### A crystal with the wanted effective electron mass among crystals of space group Pnma

Goal: among 9 crystals of space group Pnma, find one with an effective electron mass of 1.24 mₑ (tolerance 0.04 mₑ). Each candidate is calculated separately in the unnamed code at the r2SCAN+rVV10 level. From previous calculations, the minimum direct gap of each candidate is listed below.

| candidate | minimum direct gap (eV) |
|---|---|
| SnTeO4 | 2.173 |
| Te2C | 1.065 |
| GeS | 1.270 |
| SnSeO4 | 3.531 |
| Se2C | 2.393 |
| AsPO4 | 5.527 |
| In2Se3 | 1.241 |
| CO2 | 7.344 |
| Sc2Se3 | 0.436 |

Among crystals of space group Pnma, a larger minimum direct gap mostly goes with a larger effective electron mass, according to earlier results. The choice follows this. The first calculation, for Sc2Se3, gives 0.56 mₑ. The result is below target. Next comes AsPO4, whose minimum direct gap is larger at 5.527 eV, and it gives 1.21 mₑ. Close enough to 1.24 mₑ, so this crystal is the answer. Stopped after two runs.